The question for Cs2CdPbBr6 (P4/mmm) is at which share of Br replaced by Cl its lattice parameter a reaches 5.824 Å, within 0.010 Å. We answer it with SevenNet-0 calculations in SevenNet 0.13.0. The settings available for runs are 0, 16.7, 83.3 and 100 %, and only those.

We start at 0 % and get 5.870 Å.

Run one was already at the end of the range, and the value was too high. That leaves one direction to go, so the next run used 83.3 %. Result: 5.633 Å.

A linear estimate from the last two points puts the target near 16 %, so we run the closest setting, 16.7 %, and get 5.823 Å.

That is inside the tolerance, so the search stops here after three runs.